Which of 12 crystals that contain barium has a cohesive energy of 3.486 eV/atom, to within 0.080 eV/atom? We calculate the cohesive energy for one candidate at a time, using RPA@HF in VASP. We start from structures that had already been relaxed with r2SCAN.

The mean atomic mass is already known for every candidate and is listed in the table below.

| candidate | structure | mean atomic mass (u) |
|---|---|---|
| BaO2 | I4/mmm | 56.44 |
| BaSb | P-6m2 | 129.55 |
| BaO | P6_3/mmc | 76.66 |
| BaBiAsO6 | P312 | 57.47 |
| BaSrO4 | Cmmm | 48.16 |
| BaCaO4 | Cmmm | 40.23 |
| BaC2 | C2/m | 53.78 |
| Ba2SiGeN4 | I-4 | 53.93 |
| BaO | NiAs type | 76.66 |
| BaP | P-6m2 | 84.15 |
| Ba2SiO4 | I4/mmm | 52.39 |
| BaAs | P-6m2 | 106.13 |

Earlier results for crystals that contain barium show that mean atomic mass and cohesive energy mostly move in opposite directions, so that a higher mean atomic mass tends to go with a smaller value of cohesive energy. We use this to guide the choice among the candidates.

For BaSb, our first candidate, the result is 3.194 eV/atom. The value lies below the target, so the next candidate should have a lower mean atomic mass. We take BaAs, with 106.13 u, and obtain 3.288 eV/atom. From a linear estimate through the last two results, the target should lie at a mean atomic mass near 56.80 u. Of the candidates still open, BaO2 at 56.44 u is nearest. It gives 4.116 eV/atom. If the last two results are joined by a straight line, the target falls at a mean atomic mass of about 94.25 u. The remaining candidate closest to this is BaP, with 84.15 u, and we find 3.482 eV/atom. The result meets the condition, so this is the crystal sought, found after four runs.